Question: which biaxial strain in the (10-10) plane gives CuAuSn2 (P-3m1) a volume per atom of 20.06 Å³, within 0.04 Å³? It is answered by runs with PBEsol in VASP 6.6.1. Runs can be done only at -1.5, 0, +1.5 and +3 %.

Run one is made at 0 % and gives 20.29 Å³. The value so far is too high. Since stretching a crystal usually gives it more volume, the next setting is −1.5 %, which gives 20.07 Å³. Here the result meets the target of 20.06 Å³ within the tolerance, and the search is finished.